# Finding the pressure at which WTeS (R3m) attains a chosen volume per atom

At what pressure does WTeS (R3m) reach a volume per atom of 20.44 Å³, within 0.06 Å³? I addressed this with a series of PBE+D3(BJ) calculations in GPAW. Calculations can be carried out only at the following settings: 0, 1, 2 and 4 GPa.

The initial calculation at 4 GPa resulted in 19.33 Å³.

Given that pressure lowers the volume per atom, and that the value so far was too low, the appropriate next setting was 1 GPa. At this setting I found 20.12 Å³.

From a linear estimate through the last two points, the target should lie at roughly -0.2 GPa. I chose 0 GPa as the nearest available setting, which gave 20.46 Å³.

This is close enough to 20.44 Å³ to fall within the tolerance, so no further runs were needed.